Finding the biaxial strain in the (001) plane that gives Na2AlInSi4O12 (C2) a chosen minimum direct gap

Calculations with mBJ in VASP 6.6.1 are used to find the biaxial strain in the (001) plane at which the minimum direct gap of Na2AlInSi4O12 (C2) comes to 6.28 eV, within 0.02 eV. The crystal structures had been relaxed with PBE before these calculations. For this question the available settings are -1.2, 0, +1.2 and +2.4 %. No other values can be computed.

The search starts at 0 %, with a result of 6.47 eV. With the result too high and only one point so far, a second run at -1.2 % is needed. It yields 6.57 eV. A linear estimate from the last two results places the target near +2.3 %, so the next run is at +2.4 %, the closest setting. It gives 6.27 eV. The result lies within the tolerance, and the search stops here.

The following table records each of these runs in sequence, from the first to the last.

```
strain (%)  minimum direct gap (eV)
0                              6.47
-1.2                           6.57
2.4                            6.27
```